This section asks what strain along [111] under uniaxial stress brings the density of W (Pm-3n) to 19.266 g/cm³. A tolerance of 0.010 g/cm³ applies, and the calculations use PBEsol in Quantum ESPRESSO. The accessible settings are limited to -2, -1, 0, +1 and +2 %.

The search begins at 0 %, which yields 19.174 g/cm³. Because stretching a crystal usually lowers its density, the search can respond to a value that is too low in a definite way. It continues with −2 %. That run gives 19.288 g/cm³. Since the target falls between the values at −2 % and 0 %, the next setting is −1 %. The result is 19.232 g/cm³. The settings −2 % and −1 % are neighbours, and their results enclose the target of 19.266 g/cm³. Both fall outside the tolerance. Of the two, −2 % is closer, with 19.288 g/cm³. The target would be reached at about −1.6 % on a straight line between them.